Among 11 crystals that contain phosphorus, the one with a density of 4.093 g/cm³, within 0.080 g/cm³, is sought. The density is calculated for one candidate at a time, with PBEsol in VASP 6.6.1.

The mean atomic mass is already known for each candidate. It is listed below.

```
candidate       structure  mean atomic mass (u)
Al6Ga4In2As3P9         P1                 48.91
Ca3AsPO8              R3m                 27.24
In2PN                 R3m                 68.66
AlGaInP3               Cm                 50.74
AlB3PN3                Cm                 16.55
Zr2P                P-62m                 71.14
Cd4Si3GeAs4P4          P1                 64.38
AlIn2B2P5              Cm                 43.31
Li4Zn4AsP3          P-43m                 38.09
GaIn3P4              P3m1                 67.26
GaIn2AuP4            Pmm2                 77.53
```

Among crystals that contain phosphorus, a higher mean atomic mass has mostly been found together with a higher density. The choice of candidates is guided by this. A first calculation is made for Zr2P. It gives 6.522 g/cm³. The value is too high. The next candidate, Ca3AsPO8, has a lower mean atomic mass (27.24 u). For it, 3.778 g/cm³ is obtained. A linear estimate points to a mean atomic mass of about 32.28 u. Among the remaining crystals, Li4Zn4AsP3 is closest (38.09 u). For it, 4.044 g/cm³ is found. The target of 4.093 g/cm³ is met by this crystal. The search stops here.